The task is to find the strain along [001] under uniaxial stress at which BaRh2As2 (I4/mmm) has a volume per atom of 21.383 Å³, to within 0.020 Å³. The calculations use PET-MAD-S 1.6 in UPET. Only the settings -1, 0, +1 and +2 % are available for runs.

The first run, at +1 %, gives 21.598 Å³.
It is known that stretching a crystal usually gives it more volume. The value so far is too high, so the next run uses 0 %, with a result of 21.486 Å³.
A straight line through the last two runs reaches the target at about -0.9 %. The nearest available setting is -1 %, which gives 21.384 Å³.
The value is close enough to the target, so the search ends after three runs.